**Finding the pressure that gives TeBr2 (rutile) a chosen volume per atom**

Below, the pressure is varied for TeBr2 (rutile) until its volume per atom lies within 0.4 Å³ of 37.4 Å³. The calculations were done in VASP with rev-vdW-DF2. Keep in mind that runs exist for 0, 1, 2 and 4 GPa only.

The first run, at 0 GPa, gives 40.6 Å³.

At this point the result is too high. It is known that pressure lowers the volume per atom. The search therefore continues with 1 GPa, and the value becomes 37.5 Å³. This is within the tolerance, so the search stops here.